At what share of N replaced by O does the lattice parameter c of ZrHfTaN3 (P3m1) come to 7.72 Å, within a tolerance of 0.01 Å? Calculations with PBEsol in VASP 6.6.1 are used to find out. For this question the available runs cover 0, 3.7, 8.33 and 16.67 % only.

Starting at 16.67 %, the calculation gives 7.78 Å.

Too high at the extreme setting, so the next run moves inward. At 8.33 % the result is 7.75 Å.

Since the target has not yet been reached, the search continues in the same direction to 3.7 %, where the result is 7.74 Å.

Still short of the target after a step in the right direction, the next run goes on to 0 % and gives 7.72 Å.

The value is close enough to the target of 7.72 Å, which ends the search after four runs.